From a pool of 13 crystals that contain niobium, one candidate at a time is calculated with PBEsol in VASP 6.6.1, with the goal of finding a mean nearest-neighbour distance of 2.0852 Å to within 0.0300 Å.

Each candidate is listed below together with its mean atomic mass, which is known beforehand.

| candidate | structure | mean atomic mass (u) |
|---|---|---|
| TiNb2N3 | P4/mmm | 45.95 |
| HfNbB2 | R-3m | 73.25 |
| HfTi2NbN4 | P4mm | 52.89 |
| YNb | CsCl type | 90.91 |
| NbW3C4 | Pm-3m | 86.56 |
| TaNbSi2Ge2 | Cm | 79.21 |
| TiNbCo2 | P4/mmm | 64.66 |
| Nb4Co4Sn3Pb | P-43m | 97.56 |
| HfNb3O8 | C222 | 48.77 |
| Sr2HfNbO6 | P4/mmm | 54.26 |
| TaNbW2 | Pm | 160.38 |
| TaNbO5 | Immm | 50.55 |
| TiNbC2 | P4/mmm | 41.20 |

Earlier results for crystals that contain niobium indicate that those with a higher mean atomic mass mostly also have a larger mean nearest-neighbour distance, and this trend guides the choice of candidates. NbW3C4 is calculated first and gives 2.1846 Å. With the value too high, a lower mean atomic mass is sought, and HfNbB2 (73.25 u) is selected. It returns 2.3180 Å. The result for HfNbB2 moved away from the target, contrary to the rule of thumb, indicating that the mean atomic mass alone does not determine the outcome. The search therefore continues. Since the result lies above the target, the next candidate should have a lower mean atomic mass. The choice is TaNbO5 (50.55 u), giving 1.9295 Å. A linear estimate based on the two latest results gives a mean atomic mass of about 59.65 u. The closest remaining crystal, TiNbCo2 (64.66 u), yields 2.5906 Å. The last two results, joined by a straight line, point to a mean atomic mass of about 53.87 u. Among the candidates left, Sr2HfNbO6 is nearest, with 54.26 u, and gives 2.1896 Å. From a linear estimate through the last two points, the target should lie at a mean atomic mass of approximately 51.55 u. We therefore calculate HfTi2NbN4 (52.89 u), the nearest remaining candidate, obtaining 2.1047 Å. The result agrees with 2.0852 Å within the tolerance, so this crystal is the one sought.